The target is a volume per atom of 13.76 Å³ for NaLiSO (P3m1), within 0.20 Å³. The corresponding pressure is located by a sequence of PBE calculations in ABINIT. Calculations can be carried out only at 0, 5, 10 and 20 GPa.

A first calculation at 0 GPa gives 17.08 Å³. The current value is too high. It is known that pressure lowers the volume per atom. The search therefore moves to 5 GPa, which yields 14.90 Å³. The last step went in the right direction but not far enough. The next run, at 10 GPa, further along, gives 13.67 Å³. The result is within the tolerance, so the search is complete after three runs.